Target: mean nearest-neighbour distance of 2.031 Å (tolerance 0.040 Å). Candidates: 13 crystals with the cubic perovskite structure. Method: PET-OMat-S+D3(BJ), UPET 0.3.1, one candidate per run. Known values of mean atomic mass for all candidates:

```json
[
  {"candidate": "RbMnF3", "mean atomic mass (u)": 39},
  {"candidate": "CsPbBr3", "mean atomic mass (u)": 116},
  {"candidate": "CaTiO3", "mean atomic mass (u)": 27},
  {"candidate": "KMnF3", "mean atomic mass (u)": 30},
  {"candidate": "LiSrH3", "mean atomic mass (u)": 20},
  {"candidate": "PbTiO3", "mean atomic mass (u)": 61},
  {"candidate": "CsMgF3", "mean atomic mass (u)": 43},
  {"candidate": "CsPbCl3", "mean atomic mass (u)": 89},
  {"candidate": "SrTiO3", "mean atomic mass (u)": 37},
  {"candidate": "CsHgBr3", "mean atomic mass (u)": 115},
  {"candidate": "RbFeF3", "mean atomic mass (u)": 40},
  {"candidate": "KNbO3", "mean atomic mass (u)": 36},
  {"candidate": "KNiF3", "mean atomic mass (u)": 31}
]
```

Trend used for selection, valid for crystals with the cubic perovskite structure: a higher mean atomic mass usually goes with a larger mean nearest-neighbour distance, according to earlier results.

1. First calculated: SrTiO3, with a mean nearest-neighbour distance of 2.120 Å.
2. This is too high, so a crystal with a lower mean atomic mass is next: KMnF3, with 30 u. It gives 2.293 Å.
3. The result for KMnF3 moved away from the target, contrary to the rule of thumb. Mean atomic mass is therefore not the only factor. Since the value is above the target, LiSrH3 is chosen for its lower mean atomic mass (20 u). Result: 2.021 Å.

This crystal fits the search, which ends after three runs.